**Looking through crystals with the wurtzite structure for a given band gap**

We look for a band gap of 0.45 eV, to within 0.09 eV, among 10 crystals with the wurtzite structure, calculating the candidates one by one with AM05 in VASP. The crystal structures had been relaxed with PBEsol before these calculations. The mean atomic mass needs no new calculation. The values for all candidates are these:

| candidate | mean atomic mass (u) |
|---|---|
| MgSe | 52 |
| GaAs | 72 |
| CdS | 72 |
| SiGe | 50 |
| GaN | 42 |
| AlAs | 51 |
| BN | 12 |
| BAs | 43 |
| CdO | 64 |
| CdTe | 120 |

For crystals with the wurtzite structure, earlier results suggest that the band gap is mostly smaller where the mean atomic mass is higher. We let this guide the search.

Starting with MgSe, we get 2.66 eV. Too high, so we move to a higher mean atomic mass and try GaAs (72 u). Its result is 0.38 eV. So this is the crystal in question, and no further candidates need to be checked.